Al2BiP (R-3m): the volume per atom as a function of the biaxial strain in the (0001) plane

The task is to determine the biaxial strain in the (0001) plane that brings the volume per atom of Al2BiP (R-3m) to 20.29 Å³ ± 0.07 Å³, by calculations with PET-MAD-S 1.6 in UPET 0.3.1. Only the settings -2.4, -1.2, 0, +1.2 and +2.4 % can be computed.

A first calculation at 0 % yields 20.59 Å³. It is established that stretching a crystal usually gives it more volume. With the value so far too high, the search continues at -1.2 %. The result is 20.25 Å³. This meets the tolerance. The search is complete. For exactly 20.29 Å³, interpolation between the runs suggests a setting of about -1.06 %.